Among 11 crystals of space group Cm, we seek one with a Debye temperature of 508.3 K, allowing a deviation of 10.0 K. Each candidate is calculated separately with PET-OMat-S, using UPET. The following table lists the candidates together with their mean nearest-neighbour distance, which earlier calculations had already provided.

```
candidate,mean nearest-neighbour distance (Å)
Ga3InSb3As,2.6242
Zr2HfTiN4,2.2225
Al4Co3,2.4162
Nb3Co6CuW3,2.5023
In5Sb2AsP2,2.6578
Al2GaP2N,2.0907
Y2AlGaP4,2.4658
Hf2TaNbWC5,2.2319
Zn3HgTe2SeS,2.5109
Co3RhRu,2.5051
TaNb2Co3,2.5339
```

For crystals of space group Cm, earlier results show that the mean nearest-neighbour distance and the Debye temperature mostly move in opposite directions, with a larger mean nearest-neighbour distance usually meaning a lower Debye temperature. This pattern guided which candidates were tried. The search starts with Y2AlGaP4, whose Debye temperature comes out at 214.5 K. That result is too low, so the next candidate is a crystal with a smaller mean nearest-neighbour distance: Al2GaP2N, whose mean nearest-neighbour distance is 2.0907 Å. It gives 542.6 K. The result is too high. A crystal with a larger mean nearest-neighbour distance is chosen next, namely Zr2HfTiN4, with 2.2225 Å, and the calculation gives 586.0 K. With Zr2HfTiN4, the result moved the wrong way despite the rule of thumb, so other factors besides the mean nearest-neighbour distance play a part. The search is continued. Being above the target, this calls for a larger mean nearest-neighbour distance. The next candidate is therefore Hf2TaNbWC5, whose mean nearest-neighbour distance of 2.2319 Å leads to 545.3 K. That result is too high, so the next candidate is a crystal with a larger mean nearest-neighbour distance: Al4Co3, whose mean nearest-neighbour distance is 2.4162 Å. It gives 501.4 K. That result matches the target of 508.3 K, so this crystal is the one that was sought.